## On the pressure required for a given lattice parameter a of Al2Co (P-3m1)

This problem asks for the pressure that brings the lattice parameter a of Al2Co (P-3m1) to 2.7683 Å, within 0.0030 Å. Each run is a MACE-MPA-0 calculation in MACE. The settings for which runs can be made are limited to 0, 2, 4 and 8 GPa. Values between or beyond these cannot be calculated.

The initial calculation at 8 GPa yields 2.7393 Å. The result so far is too low, and since pressure usually shortens the lattice parameters, the setting 2 GPa is the appropriate next step. It gives 2.7826 Å. Drawing a straight line through the last two points puts the target near 4.0 GPa. The next run is therefore made at 4 GPa, the nearest available setting, and gives 2.7663 Å. The result agrees with the target of 2.7683 Å within the tolerance, so the search is complete after three runs.